Searching crystals of space group Imm2 for a wanted band gap

Goal: among 13 crystals of space group Imm2, one with a band gap of 0.63 eV, within 0.05 eV. I run PBEsol+D3 in GPAW 26.7.0 on the candidates one after the other. The structures are not relaxed at this level. I took them from a PBE relaxation done beforehand. The table below gives the mean atomic mass of each candidate, which I already had.

| candidate | mean atomic mass (u) |
|---|---|
| MgZn2TeS2 | 58 |
| Zn2BeTeS2 | 55 |
| In3Sb2As | 110 |
| Si3Ge3N8 | 30 |
| GaIn4As5 | 90 |
| AlGa2As2P | 58 |
| Zn2CdTeS2 | 72 |
| CaZn2TeS2 | 60 |
| In2S3 | 65 |
| LaZn2Si2 | 65 |
| In2Te3 | 122 |
| SrZn2Si2 | 55 |
| In2TeS2 | 84 |

From what I have seen before for crystals of space group Imm2, the band gap tends to fall as the mean atomic mass rises. I pick candidates on that basis.

The first candidate is Zn2CdTeS2, and its band gap comes out as 0.43 eV. To bring the value up I chose In2S3, whose mean atomic mass of 65 u is lower. Its result is 0.61 eV. That matches 0.63 eV within tolerance, so I have my crystal.